Which share of Te replaced by Se yields an electron affinity of 4.499 eV (within 0.030 eV) for Bi2Sb4Te9 (single layer)? We answer with HSE06 calculations in VASP. A relaxation with r2SCAN provides the crystal structures used here. Only 0, 33.3, 88.9 and 100 % are available as settings for the runs.

At 0 %, the first calculation yields 4.363 eV.

Since the first run sits at the end of the range and falls short, the next step goes the only way left. We try 88.9 % and obtain 4.875 eV.

A linear estimate puts the target at about 24 %. The closest available setting is 33.3 %, which yields 4.512 eV.

The result meets the target 4.499 eV within the tolerance, and we stop here after three runs.